### Finding the pressure that gives a target volume per atom for Sr2CeWS6 (P4/mmm)

Calculations with PBEsol in GPAW were used to find the pressure at which the volume per atom of Sr2CeWS6 (P4/mmm) is 23.75 Å³, within 0.10 Å³. The setting can only take the values 0, 2, 4 and 8 GPa.

First run, at 4 GPa: 23.24 Å³. Current result: too low. Pressure lowers the volume per atom, so the correction points one way, and 2 GPa is the next run. It gives 23.78 Å³. This meets the target within the tolerance. Total: two runs.